Calculations with WC in GPAW, one candidate at a time, are to find which of 10 crystals of two elements has a band gap of 2.18 eV within 0.09 eV. The crystal structures had been relaxed beforehand with r2SCAN.

Each candidate's mean atomic mass, known beforehand, is given below.

```
candidate     structure  mean atomic mass (u)
BP          zinc blende                  20.9
CaHg          CsCl type                 120.3
Be2C       antifluorite                  10.0
Si5Sn             I-4m2                  43.2
WAs2             Cmc2_1                 111.2
SiO2             I4/mmm                  20.0
GeO                Cmce                  44.3
TaB           rock salt                  95.9
Ta2O5              Pmmn                  63.1
NiS                 R3m                  45.4
```

Since earlier results for crystals of two elements mostly pair a higher mean atomic mass with a smaller band gap, the search is steered accordingly. The calculation for Si5Sn, taken first, yields 0.20 eV. The result is too low, which points to a lower mean atomic mass. The next candidate is therefore Be2C, with a mean atomic mass of 10.0 u, and it gives 2.23 eV. This crystal is therefore the one sought, found after two runs.